Search among 12 crystals that contain selenium for a mean nearest-neighbour distance of 2.6016 Å, tolerance 0.0200 Å. Method: r2SCAN in VASP, one candidate per run. The search starts from the known mean atomic mass of each crystal, listed here.

```
candidate      structure  mean atomic mass (u)
GeBi2Te2Se2         R-3m                   129
GaInCd4Ag2Se8       Amm2                    93
Na12Zn2SeS7         P3m1                    32
Bi4Se4I3Br            Pm                   134
Ge2SnTe2Se         P-3m1                   100
Ge3Sn2Te4Se          R3m                   104
Sn3TeSe2            P2/m                   107
Ag4TeSe               Pc                   106
Cd4Se3S             P3m1                    90
TiSnSe4             Cmmm                    80
AgAsSe2             R-3m                    85
Cd5HgSe6            P31m                   103
```

Guide for the choice: among crystals that contain selenium, a higher mean atomic mass has mostly come with a larger mean nearest-neighbour distance in earlier results. Run 1 is Sn3TeSe2. The mean nearest-neighbour distance comes out at 3.0419 Å. Too high. Next is a crystal with a lower mean atomic mass: Na12Zn2SeS7, at 32 u. It gives 2.5998 Å. This is the crystal that was looked for. The search ends after two runs.